Among 12 films with (10-10) faces, a crystal is sought whose ionisation energy is 5.5 eV, to within 0.1 eV. For this purpose the ionisation energy is calculated candidate by candidate with PBE using Quantum ESPRESSO.

From earlier calculations, the band gap is known for each of the candidates. The table below gives these values.

| candidate | crystal structure | film | band gap (eV) |
|---|---|---|---|
| Si(10-10) | P6_3/mmc | 13.3 Å, H-capped | 0.71 |
| Sc2InN3(10-10) | P-3m1 | 8.4 Å | 0.25 |
| SiGe(10-10) | wurtzite | 10.3 Å, H-capped | 0.86 |
| Rb2SnF6(10-10) | P-3m1 | 21.4 Å | 5.23 |
| Zn4TeS3(10-10) | – | 13 Å, Te at the surface | 0.77 |
| Si5PbC6(10-10) | P31m | 9.6 Å | 1.52 |
| Al3GaIn2N6(10-10) | P31m | 4.9 Å | 0.74 |
| GaInS3(10-10) | R32 | 3.7 Å | 1.77 |
| MgTe(10-10) | wurtzite | 4.0 Å | 2.85 |
| AlN(10-10) | P6_3/mmc | 8.6 Å | 1.76 |
| Cd3Te2S(10-10) | – | 12 Å, S at the surface | 0.95 |
| MgZrN2(10-10) | R-3m | 3.7 Å | 0.48 |

The choice is guided by a trend seen in earlier results for films with (10-10) faces: among them, a larger band gap mostly goes with a higher ionisation energy. For the first candidate, Rb2SnF6(10-10), the calculation gives 7.4 eV. Since the value exceeds the target, a candidate with a smaller band gap is chosen, namely MgTe(10-10) (2.85 eV). The calculation yields 5.8 eV. This result is too high, so a crystal with a smaller band gap is taken next: GaInS3(10-10), with a band gap of 1.77 eV. It gives 6.3 eV. For GaInS3(10-10), the result departs from the target instead of approaching it. The band gap therefore cannot be the sole guide, and the search goes on. To lower the result, a crystal with a smaller band gap is required, and Al3GaIn2N6(10-10), with 0.74 eV, is selected. It gives 5.0 eV. A straight line through the last two results places the target at a band gap of about 1.14 eV. Of the candidates left, Cd3Te2S(10-10) comes nearest, with 0.95 eV, and it gives 5.5 eV. This crystal is therefore the one that was sought, and the search ends.